The search concerned 12 crystals of four elements. A net spin moment per atom of 1.37 μB, with a tolerance of 0.05 μB, was to be found, and the candidates were calculated one at a time at the SCAN level with VASP. The mean nearest-neighbour distance of each candidate is known from earlier calculations and is listed below.

```json
[
  {"candidate": "ZrHfCrN3", "structure": "I4mm", "mean nearest-neighbour distance (Å)": 2.1197},
  {"candidate": "HfTiCrN3", "structure": "I4mm", "mean nearest-neighbour distance (Å)": 2.0614},
  {"candidate": "Li2MgMnPd4", "structure": "R-3m", "mean nearest-neighbour distance (Å)": 2.6085},
  {"candidate": "MnFeCoNi9", "structure": "P4mm", "mean nearest-neighbour distance (Å)": 2.4590},
  {"candidate": "V2CoNiSi2", "structure": "R3m", "mean nearest-neighbour distance (Å)": 2.3224},
  {"candidate": "NiWPb2O6", "structure": "Fm-3m", "mean nearest-neighbour distance (Å)": 2.1037},
  {"candidate": "SrEuTi2O6", "structure": "Fm-3m", "mean nearest-neighbour distance (Å)": 2.1139},
  {"candidate": "Mn2NiPtSb2", "structure": "P-62m", "mean nearest-neighbour distance (Å)": 2.6248},
  {"candidate": "Fe2CoNi4Pd", "structure": "Pmmm", "mean nearest-neighbour distance (Å)": 2.4742},
  {"candidate": "Sr2TiRuO6", "structure": "I4/m", "mean nearest-neighbour distance (Å)": 2.0972},
  {"candidate": "AlFeAsN", "structure": "P3m1", "mean nearest-neighbour distance (Å)": 2.0339},
  {"candidate": "MnFeNi9Pt", "structure": "P4mm", "mean nearest-neighbour distance (Å)": 2.4796}
]
```

Among crystals of four elements, a larger mean nearest-neighbour distance has mostly been found together with a larger net spin moment per atom in earlier results. The choice of the next candidate is guided by this.

V2CoNiSi2 was calculated first, yielding a net spin moment per atom of 0.17 μB. The value falls short of the target. Accordingly, Mn2NiPtSb2, whose mean nearest-neighbour distance is larger at 2.6248 Å, was calculated next and yielded 1.35 μB. The target of 1.37 μB is thus met within the tolerance, and the search is concluded after two runs.